The task is to pick out, from 14 crystals that contain lanthanum, one with a formation energy of -0.5990 eV/atom within 0.1000 eV/atom. The candidates are calculated singly with PBE in VASP 6.6.1.

Earlier calculations already give the mean nearest-neighbour distance of each candidate, listed below.

```
candidate,structure,mean nearest-neighbour distance (Å)
La2Pd3IrSn4,P4mm,2.822
La2CuRuSb4,P-4m2,2.952
LaYRu6B4,P6/mmm,2.338
La2CrFeO6,P4/mmm,2.091
NaLaHf2Se6,Amm2,2.680
La2AlPt4Si2Ge,P4mm,2.654
KLaTaBiO6,P4mm,2.185
LaVGe3,P6_3/mmc,2.670
BaLaGaO4,I4mm,2.182
LaAgTe2,R-3m,3.145
La2WS6,R-3,2.491
LaNd,R-3m,3.682
LaHf3Bi5,P-62m,2.884
Ba2LaNbO6,Amm2,2.159
```

For crystals that contain lanthanum, past results suggest that a higher formation energy usually comes with a larger mean nearest-neighbour distance. We pick candidates with that in mind.

The first candidate is La2CrFeO6, and it gives -2.5420 eV/atom. Since we fell short, the next candidate is La2CuRuSb4, whose mean nearest-neighbour distance is larger at 2.952 Å. It comes out at -0.6297 eV/atom. This crystal meets the target of -0.5990 eV/atom, which completes the search.